**Searching among crystals that contain iron for a target maximum atomic spin moment**

The target is a maximum atomic spin moment of 3.57 μB, within 0.07 μB, among 12 crystals that contain iron. Calculations with SCAN in VASP 6.6.1 were done for one candidate at a time. Earlier calculations give the volume per atom for every candidate, as shown in the following table.

| candidate | volume per atom (Å³) |
|---|---|
| FePd3 (Cu3Au type) | 14.19 |
| FeCo2Ni (C2/m) | 10.98 |
| AlFeAsN (P3m1) | 16.05 |
| FeRh (CsCl type) | 13.14 |
| MnFeNi9Pt (P4mm) | 11.10 |
| Fe3Ge (Cu3Au type) | 12.09 |
| MnFe2Si (Heusler) | 10.53 |
| FeCo3 (Cmmm) | 10.96 |
| FeCo3 (Cu3Au type) | 10.95 |
| FePt3 (Cu3Au type) | 14.19 |
| Fe3CoB4 (Imm2) | 7.83 |
| VFe2Si (Heusler) | 10.80 |

For crystals that contain iron, earlier results suggest that a larger volume per atom usually goes with a larger maximum atomic spin moment. This trend helped to decide which candidate to try next.

I began with FeRh, which gives 3.38 μB. As this is too low, a crystal with a larger volume per atom was needed, and FePd3, at 14.19 Å³, gives 3.50 μB. This is within the tolerance, so this crystal is the one that was being looked for.